To find the biaxial strain in the (100) plane for which the band gap of SiGe2Sn3N8 (Pm) equals 1.48 eV within 0.01 eV, we run a series of r2SCAN calculations in GPAW. Runs are only possible at the following settings: -1.5, -0.75, 0, +0.75 and +1.5 %.

A first calculation at -1.5 % yields 1.56 eV.

Next came -0.75 %, which gave 1.52 eV. It was chosen because the first run, made at the outermost setting, had produced a value that was too high, leaving only the settings on one side.

A linear estimate through the two most recent results points to about 0.00 %. At 0 %, the nearest setting available, we get 1.48 eV.

This meets the tolerance, and the search ends here, having taken three runs in total.

The runs discussed so far are gathered below, listed in the sequence in which they were done.

| strain (%) | band gap (eV) |
|---|---|
| -1.5 | 1.56 |
| -0.75 | 1.52 |
| 0 | 1.48 |